### Finding the share of In replaced by Ga at which In2O3 (R-3c) has a given mean nearest-neighbour distance

Exercise: at which share of In replaced by Ga does the mean nearest-neighbour distance of In2O3 (R-3c) reach 2.10 Å, within 0.02 Å? We answer this with calculations using PBEsol in ABINIT. Calculations are available only at 0, 25, 50, 75 and 100 %.

First, a run at 50 %. This gives 1.98 Å. Too low. With one point we cannot tell which way to move. So we try 0 %. The result is 2.13 Å. Now the target is bracketed by 0 % and 50 %. A run at 25 % gives 2.05 Å. Compare the neighbouring settings 0 % and 25 %. One result lies above 2.10 Å and one below. Neither is within the tolerance, so no setting fits. The nearer result belongs to 0 %: 2.13 Å. A straight line between them meets the target at about 9 %.